This search covers 12 films with (010) faces. The target surface energy is 0.923 J/m², within 0.040 J/m². Candidates are calculated one after the other with LDA in CP2K. Known values of mean nearest-neighbour distance from earlier calculations are given in the table for each candidate.

```
candidate	crystal structure	film	mean nearest-neighbour distance (Å)
La3Pb7(010)	Cmmm	13.0 Å	3.297
Mo2C(010)	Pbcn	9.0 Å	2.058
Ge3TeSeS(010)	Cm	4.0 Å	2.509
GaIn2P3(010)	Imm2	12.1 Å	2.409
SnSiO4(010)	Cmmm	16.1 Å	1.828
SnS(010)	Pnma	8.1 Å	2.525
Al5SbAs2P2(010)	Imm2	8.1 Å	2.393
AlGa2N3(010)	Immm	8.3 Å	2.041
Al2In2BAs5(010)	Cm	7.9 Å	2.308
ZrTe(010)	Pnma	9.3 Å	2.795
Al3Ni(010)	C2/m	6.9 Å	2.492
Sc2GeTe3Se(010)	Imm2	8.7 Å	2.668
```

Guide for the search: in earlier results for films with (010) faces, the surface energy is mostly lower where the mean nearest-neighbour distance is larger. Start with GaIn2P3(010). The run gives 0.833 J/m². The last result is too low, so the search moves to a smaller mean nearest-neighbour distance. Al5SbAs2P2(010) (2.393 Å) gives 0.901 J/m². This crystal meets the target. The search is complete.